A search was made for the biaxial strain in the (0001) plane that brought the volume per atom of TlBiTeSe (R3m) to 32.520 Å³, within 0.040 Å³, using calculations with PET-MAD-S 1.6 in UPET 0.3.1. Runs were possible only at the following settings: -3, -2, -1 and 0 %.

The search began at 0 %, where the result was 32.994 Å³. The current value was too high, and because stretching a crystal usually gives it more volume, the search turned to the side this implied. At −2 % the result was 32.506 Å³. As this was within the tolerance, the search stopped at that point. Interpolation between the runs indicated that exactly 32.520 Å³ would be reached at about −1.94 %.